Target: a volume per atom of 29.968 Å³, within 0.700 Å³. Candidates: 13 crystals of space group P-3m1. Each is calculated in turn with r2SCAN in VASP.

Known mean atomic mass for each candidate:

```
candidate,mean atomic mass (u)
In4Cu7Au,91.76
PtRu4,119.87
LaYAl2O6,37.78
Ta3Nb3C2S4,81.15
Hf3SnC2,113.03
Ba3SrBi2O9,70.77
AgAuPd6Sn4,118.18
BaHfP2O8,42.15
Sn2PbTe3,137.90
TiAlWC,67.67
La3ZnTl2,148.48
In3Ni2,92.37
Zr3SnPb2O9,63.38
```

For crystals of space group P-3m1, mean atomic mass and volume per atom mostly rise together: a higher mean atomic mass, a larger volume per atom. This guides which candidate comes next. First candidate: In4Cu7Au, with 15.392 Å³. The result is below the target. La3ZnTl2 has a higher mean atomic mass (148.48 u) and is tried next. It gives 30.143 Å³. That matches 29.968 Å³. Search done after two runs.